Among 8 crystals that contain silicon, one was sought whose band gap came to 3.82 eV, to within 0.10 eV. The candidates were calculated one by one with PBEsol, using VASP 6.6.1.

Previous calculations supplied the volume per atom of all candidates, which are set out in the following table.

| candidate | volume per atom (Å³) |
|---|---|
| ZrSi4GeN8 (Pm) | 11.826 |
| Si3Sn5 (P-43m) | 28.786 |
| Zn2Si2AsP3 (C2) | 19.349 |
| WMoSi4 (P4/mmm) | 13.331 |
| Si2SnO6 (C2/c) | 12.246 |
| CoNiSi2 (P2_1/m) | 11.611 |
| HfAl4Si2GeO14 (Cm) | 10.837 |
| HfTiSi2 (Cmmm) | 15.586 |

Previous results had indicated that, among crystals that contain silicon, a larger volume per atom usually meant a smaller band gap, and candidates were chosen with this in view.

The search began with Zn2Si2AsP3, which gave 1.10 eV. The result fell short of the target, and a candidate with a smaller volume per atom was chosen, CoNiSi2 at 11.611 Å³. This gave 0.00 eV. Contrary to the rule of thumb, CoNiSi2 gave a value further from the target. The volume per atom was thus not the only factor, and the search continued. As the value was below the target, HfAl4Si2GeO14 was calculated next, having a smaller volume per atom, 10.837 Å³. It gave 3.86 eV. It was thus the crystal that had been looked for, with a result matching the target of 3.82 eV.